The aim is to find, among 12 crystals that contain titanium, a crystal whose transverse speed of sound is 2.7 km/s to within 0.1 km/s. Each candidate is calculated in turn with PET-OMat-S using UPET 0.3.1.

Earlier calculations already give the mean nearest-neighbour distance for every candidate, as listed here:

| candidate | structure | mean nearest-neighbour distance (Å) |
|---|---|---|
| HfTiNbRuN4 | P2/m | 2.18 |
| HfTiB2 | P2_1/m | 2.13 |
| HfTi7Si8 | Cm | 2.49 |
| Ti2RhRu | P4/mmm | 2.68 |
| Ti2VFe3 | P-3m1 | 2.51 |
| TiMoCN | P4/mmm | 2.14 |
| HfTiNb2Si4 | Pm | 2.52 |
| Ti6CrAlC4 | P-6m2 | 2.23 |
| Ti2Al3PtRu4 | R3m | 2.59 |
| Hf3Ti5N8 | P2/m | 2.16 |
| TiTaSi3Ge | C2 | 2.58 |
| TiAlCu6 | Pmm2 | 2.56 |

For crystals that contain titanium, earlier results show that the transverse speed of sound is mostly lower where the mean nearest-neighbour distance is larger, so the search follows that trend.

For the first candidate, HfTi7Si8, the calculated transverse speed of sound is 4.3 km/s. That is too high, so the next candidate should have a mean nearest-neighbour distance that is larger: Ti2RhRu, with 2.68 Å. It gives 2.7 km/s. This is the crystal we were looking for, so the search stops here.